MACE 0.3.16 calculations with MACE-MPA-0+D3(BJ) guide the search. The target is a transverse strain of 0.5 % for In4Sb3P (P-43m), within 0.1 %. We vary the strain along [110] under uniaxial stress. Only a fixed set of settings is available: -1.5, -0.75, +0.75 and +1.5 %.

We begin with +0.75 %. This gives -0.3 %.

Our current result is too low. Because a crystal that is stretched in one direction usually shrinks across it, we choose -1.5 % next. That run gives 0.5 %.

This lies within the tolerance of the target, so the search ends.